**Crystals that contain chlorine screened for a target band gap**

Which of 9 crystals that contain chlorine has a band gap of 2.4 eV, to within 0.3 eV? Candidates are calculated one after another with G0W0@LDA in ABINIT 10.8.3. Relaxation of the crystal structures had been carried out beforehand with PBEsol.

The mean atomic mass of each candidate is already known and is listed below.

```
candidate           mean atomic mass (u)
CsSnBrCl2 (P4/mmm)                 80.48
K2NaCl3 (P-3m1)                    34.59
CaCl2 (Pnnm)                       36.99
RbCl (rock salt)                   60.46
CuCl (wurtzite)                    49.50
KCl (rock salt)                    37.27
Tl2BrCl (P4/mmm)                  131.03
CaCl2 (rutile)                     36.99
AgCl (rock salt)                   71.66
```

For crystals that contain chlorine, previous results show a tendency for the band gap to be smaller where the mean atomic mass is higher. This is used to guide the search.

For the first candidate, CaCl2 (rutile), the calculation yields 8.3 eV. With the value too high, AgCl is chosen next for its higher mean atomic mass of 71.66 u. The calculation returns 2.4 eV. With this result inside the tolerance, the crystal sought has been found after two runs.